### Screening crystals that contain lithium by density

We searched 14 crystals that contain lithium for a density of 3.7 g/cm³ (tolerance 0.1 g/cm³), calculating one candidate after another with AM05 in VASP.

Each candidate's mean atomic mass, already known, is given below.

<table>
<tr><th>candidate</th><th>structure</th><th>mean atomic mass (u)</th></tr>
<tr><td>Li2GeC</td><td>P6_3/mmc</td><td>24.6</td></tr>
<tr><td>NaLiSc2Te4</td><td>P4/mmm</td><td>78.8</td></tr>
<tr><td>Na2LiCuSe2</td><td>P-6m2</td><td>45.7</td></tr>
<tr><td>Li2VBiO6</td><td>R3</td><td>37.0</td></tr>
<tr><td>Li7Sn2</td><td>Cmmm</td><td>31.8</td></tr>
<tr><td>LiMgSb</td><td>half-Heusler</td><td>51.0</td></tr>
<tr><td>Na2LiCuTe2</td><td>P-6m2</td><td>61.9</td></tr>
<tr><td>Li3Sb</td><td>P6_3/mmc</td><td>35.6</td></tr>
<tr><td>LiAlO2</td><td>I-42d</td><td>16.5</td></tr>
<tr><td>LiZr2AsO6</td><td>P4/mmm</td><td>36.0</td></tr>
<tr><td>NaLiSc2Se4</td><td>P4/mmm</td><td>54.5</td></tr>
<tr><td>Li2TiMoO6</td><td>P4/mmm</td><td>25.4</td></tr>
<tr><td>NaLiSc2S4</td><td>P4/mmm</td><td>31.0</td></tr>
<tr><td>NaLiVBiO6</td><td>R3</td><td>38.6</td></tr>
</table>

Going by earlier results for crystals that contain lithium, candidates with a higher mean atomic mass should mostly have a higher density, so the choice is made on that basis.

We began with LiMgSb, which gives 4.0 g/cm³. Above the target, hence a lower mean atomic mass: NaLiVBiO6, with 38.6 u, gives 5.1 g/cm³. For NaLiVBiO6 the value went the wrong way despite the rule of thumb, which shows that the mean atomic mass does not decide everything. We carried on. We need a lower result, which points to a lower mean atomic mass. LiAlO2, with 16.5 u, gives 2.7 g/cm³. A linear estimate from the last two points suggests a mean atomic mass near 25.7 u. The closest remaining candidate is Li2TiMoO6, at 25.4 u, giving 3.8 g/cm³. This meets the target of 3.7 g/cm³, so it is the crystal in question.